The question is which biaxial strain in the (100) plane gives ZrTiO4 (Cmmm) a strain normal to the plane of 0.767 %, allowing a deviation of 0.080 %. I answer it with SIESTA 5.4.2, at the LDA level. The available settings are limited to -1.6, -0.8, +0.8 and +1.6 %. No other settings can be run.

The first run, at +1.6 %, gives -0.775 %. With the value too low at this point, I use the fact that a crystal that is stretched in a plane usually gets thinner across it. Accordingly I run -0.8 % next, which gives 0.369 %.

On a straight line through the last two runs the target lies at about -1.63 %, so I go to -1.6 %, the nearest setting on offer. It gives 0.766 %. This meets the target of 0.767 % within the tolerance, so no further run is needed.